This search aims to find the biaxial strain in the (0001) plane at which GaInP2 (P3m1) attains a strain normal to the plane of −0.71 %, to within 0.07 %, using PW91 calculations in SIESTA 5.4.2. Runs were possible at -1.6, -0.8, +0.8 and +1.6 % and at no other settings, which limits the question to these points.

Starting at +0.8 %, the calculation returns −0.34 %.

The value so far was too high. Because a crystal that is stretched in a plane usually gets thinner across it, the next run used +1.6 %, which gave −0.67 %. This lies within the tolerance, so the search ends here.